### Matching a wanted surface energy within films with (110) faces that contain molybdenum

The goal is a surface energy of 2.12 J/m², with a tolerance of 0.10 J/m². We go through 14 films with (110) faces that contain molybdenum one at a time and calculate the surface energy with PBE in VASP.

Earlier calculations give the mean nearest-neighbour distance of each candidate, as listed below.

```
candidate	crystal structure	film	mean nearest-neighbour distance (Å)
W2MoSi6(110)	Fmmm	5.9 Å	2.433
ReMoTe2S2(110)	Imm2	10.2 Å	2.475
TaWMo(110)	Fmm2	5.3 Å	2.561
FeNiPtMo(110)	P4mm	3.8 Å	2.455
WMo6(110)	C2/m	8.7 Å	2.609
CoNiMo2(110)	Pmmm	8.6 Å	2.543
WMoSi3Ge(110)	P4mm	4.6 Å	2.546
W4Mo(110)	C2/m	4.2 Å	2.502
MoAs(110)	Pnma	8.9 Å	2.485
MoSO(110)	half-Heusler	7.8 Å	2.070
Nb2WMo2(110)	C2/m	8.5 Å	2.638
Ta3Co2Mo(110)	Fmm2	8.6 Å	2.506
WMoSi4(110)	Cmme	7.9 Å	2.475
MoB(110)	I4_1/amd	6.6 Å	2.008
```

The search draws on earlier results for films with (110) faces that contain molybdenum, which show that a larger mean nearest-neighbour distance mostly comes with a higher surface energy.

First, we calculate WMo6(110) and obtain 3.02 J/m². Too high, so we turn to FeNiPtMo(110), whose mean nearest-neighbour distance of 2.455 Å is smaller. It gives 2.18 J/m². This meets the target of 2.12 J/m², and the search stops after two runs.